### Biaxial strain in the (0001) plane as a route to a target elastic constant C33 in BeO (wurtzite)

At what biaxial strain in the (0001) plane does the elastic constant C33 of BeO (wurtzite) reach 486.27 GPa within 2.00 GPa? Runs with PBEsol in Quantum ESPRESSO settle this. Calculations are available only at -1.5, -1, -0.5 and 0 %, so the answer must be chosen from these settings.

In the first run, at 0 %, the value obtained is 476.31 GPa. A value below the target at the extreme first setting leaves only the settings on one side. Of these, −0.5 % comes next and yields 486.35 GPa. The target of 486.27 GPa is thereby reached within the tolerance, after two runs in total.